This page follows a search among 11 single layers for an ionisation energy of 5.8 eV, within 0.1 eV. Each candidate gets its own LDA calculation in GPAW 26.7.0 with local orbitals. We take the structures from an earlier relaxation with rev-vdW-DF2. Earlier calculations give the band gap for every candidate, as the following table shows.

```
candidate,band gap (eV)
Pb2TeSe,0.86
GeI2,2.12
BP,0.89
BaSn2PbF8,4.37
MoTe2,1.06
CdSiCl6,3.64
Sc2Ge2S5,1.02
Al2InTlBr8,2.28
Ge2TeSe,0.62
WS2,1.93
B3P2N,0.82
```

The choice of candidates follows earlier results for single layers, in which those with a larger band gap mostly show a higher ionisation energy.

We start with B3P2N, which gives 4.5 eV. The result is too low. Next comes GeI2, whose band gap is larger at 2.12 eV, and it yields 5.8 eV. We reach the target with GeI2 at 5.8 eV, after two runs in all.